Calculations with HSE06@PBE in GPAW 26.7.0 are made one candidate at a time, to find which of 13 crystals that contain chlorine has a band gap of 3.0 eV, within 0.2 eV. The structures themselves come from an earlier relaxation with PBE. The table below lists the mean atomic mass of each candidate, known beforehand.

```
candidate,structure,mean atomic mass (u)
CsInCl2,Cmcm,80
Cs2NaYCl6,Fm-3m,59
Na2LiBr2Cl,P3m1,41
Li2HCl,P4/mbm,13
BaCdCl2F2,R-3m,60
Rb3BiSbCl9,P3m1,65
Cs2PdCl4,P4/mmm,73
CsClO3,Pmn2_1,43
Hf2SeSCl4,P4/mmm,76
CsCdCl3,cubic perovskite,70
RbCdCl3,cubic perovskite,61
Cs2SnCl6,Fm-3m,66
Cd2P3Cl,C2/c,59
```

Among crystals that contain chlorine, a higher mean atomic mass has mostly gone together with a smaller band gap in earlier results, and that pattern guides the search.

The first candidate is Rb3BiSbCl9, and its band gap comes out as 3.5 eV.

Since the value is above the target, CsCdCl3 follows, its mean atomic mass of 70 u being higher. It returns 2.9 eV.

This crystal fits, and the search ends here.